The aim is to identify which of 11 crystals of four elements has an effective electron mass of 0.36 mₑ, within 0.05 mₑ. The effective electron mass is calculated for one candidate at a time with PBEsol in VASP. The following values of minimum direct gap were taken from earlier calculations on the candidates.

<table>
<tr><th>candidate</th><th>structure</th><th>minimum direct gap (eV)</th></tr>
<tr><td>BaHfSb2O8</td><td>P-3m1</td><td>2.41</td></tr>
<tr><td>ScAl2BiO6</td><td>R32</td><td>2.48</td></tr>
<tr><td>SrCaMg4Sb4</td><td>P2/m</td><td>0.77</td></tr>
<tr><td>KBi4IO6</td><td>P6/mmm</td><td>1.98</td></tr>
<tr><td>CaSnPbCl6</td><td>P312</td><td>2.81</td></tr>
<tr><td>LaAl2Bi5O12</td><td>Cm</td><td>2.80</td></tr>
<tr><td>Mg5Te2Se2S</td><td>Imm2</td><td>1.95</td></tr>
<tr><td>CsMo2BiO8</td><td>P-3m1</td><td>3.55</td></tr>
<tr><td>Sr2VInO6</td><td>Fm-3m</td><td>1.74</td></tr>
<tr><td>Ga3AsP2O12</td><td>C2</td><td>3.81</td></tr>
<tr><td>MgPbSb4O12</td><td>P-31m</td><td>2.52</td></tr>
</table>

The choice of candidates is guided by earlier results for crystals of four elements, in which a larger minimum direct gap mostly goes with a larger effective electron mass. The search begins with Mg5Te2Se2S, giving 0.21 mₑ. As the last result is too low, KBi4IO6, with a larger minimum direct gap (1.98 eV), was calculated next and gave 0.33 mₑ. The value falls within the tolerance, so the search was stopped at this crystal.